This part of the data set records a search for the biaxial strain in the (100) plane that brings the strain normal to the plane of AlWMo2 (P2/m) to -0.532 %, to within 0.100 %, using calculations with r2SCAN in GPAW 26.7.0. Runs can be carried out at -1.6, -0.8, +0.8 and +1.6 % and at no other settings.

The initial run is made at +1.6 % and gives -1.117 %.

The result up to here was too low. Given that a crystal that is stretched in a plane usually gets thinner across it, the appropriate next setting was +0.8 %, and it gave -0.573 %. That result lies close enough to the target of -0.532 %, and no further runs were needed.